# Search for the biaxial strain in the (111) plane that yields a target band gap in SrSnO3 (cubic perovskite)

A target band gap of 0.754 eV for SrSnO3 (cubic perovskite), within 0.040 eV, is approached by varying the biaxial strain in the (111) plane, with each run computed using SG4 in VASP. The search was confined to the discrete settings -1.5, 0, +1.5 and +3 %.

The search is started at 0 %, where 1.322 eV is obtained. Being too high, this value is followed by a second run at −1.5 %, which is needed to determine the direction of change and gives 1.530 eV. From a straight line through the two most recent results, the target is expected at about +4.1 %. At +3 %, the nearest available setting, 0.746 eV is obtained. The target of 0.754 eV is thus met within the tolerance, and no further runs were required.